**How the pressure was adjusted to set the lattice parameter a of InAg3 (Cu3Au type)**

Our goal was a lattice parameter a of 3.9706 Å, within 0.0090 Å, for InAg3 (Cu3Au type). The question was which pressure gave this, and we found out by calculation with PBEsol in SIESTA. We could only run calculations at 0, 5, 10, 15 and 20 GPa, so we limited the search to these settings.

We started at 0 GPa and got 4.1560 Å. At this point the value was too high. We knew that pressure usually shortens the lattice parameters, so we chose 5 GPa as the next setting, on the side that this pointed to. It gave 4.0961 Å.

A linear estimate from the last two runs put the target near 15.5 GPa. We used 15 GPa, the closest setting we could take, and obtained 4.0091 Å. A straight line through the last two runs reached the target at about 19.4 GPa. The nearest setting available was 20 GPa, which gave 3.9754 Å. That result fell within the tolerance of the target, and we ended the search after four runs.